Calculations with revTPSS in VASP are used to find the pressure at which the volume per atom of ZrWMoO8 (Cm) equals 12.769 Å³ within 0.300 Å³. Runs are restricted to 0, 3, 6 and 12 GPa, and the search is confined to these settings.

First, 3 GPa: the run gives 13.767 Å³.

It is known that pressure lowers the volume per atom. Because the current value is too high, the next run used 12 GPa and obtained 11.910 Å³.

The last two runs, joined by a straight line, point to about 7.8 GPa. At 6 GPa, the nearest available setting, the result is 12.888 Å³.

Since the result is within the tolerance, the search ends.

The following table gathers these runs in the order in which they were made.

| pressure (GPa) | volume per atom (Å³) |
|---|---|
| 3 | 13.767 |
| 12 | 11.910 |
| 6 | 12.888 |